Tuning the lattice parameter c of In2Ru (P4/mmm) through the share of In replaced by Pb

The task is to find the share of In replaced by Pb at which In2Ru (P4/mmm) has a lattice parameter c of 3.0261 Å, within 0.0080 Å. Calculations with PBEsol, run in the unnamed code, provide the answer. The available runs cover 0, 25, 50, 75 and 100 % and nothing in between.

At 75 %, the first calculation yields 3.1657 Å. That is too high, and a single run does not show which way to go, so a second run follows at 50 %. It gives 3.1164 Å. Drawing a straight line through the last two points puts the target near 4 %. The closest setting we can use is 0 %, and it yields 3.0265 Å. With the target reached within the tolerance, no further runs are needed. In total the search took three runs.